**Matching the minimum direct gap of Ti2N2O (Cmc2_1) to a target through the biaxial strain in the (100) plane**

Using VASP 6.6.1 and rSCAN, we sought the biaxial strain in the (100) plane at which the minimum direct gap of Ti2N2O (Cmc2_1) comes to 2.496 eV, with a tolerance of 0.004 eV. The calculations are limited to -3, -2, -1 and 0 %.

A first calculation at 0 % yields 2.430 eV.
With the first run at an extreme setting and its value too low, the search can only continue to one side. -1 % gives 2.463 eV.
A linear estimate from the last two runs puts the target at about -2.0 %, so we run the closest setting, -2 %, and get 2.497 eV.
That is within tolerance, so no further run is needed. The search took three runs.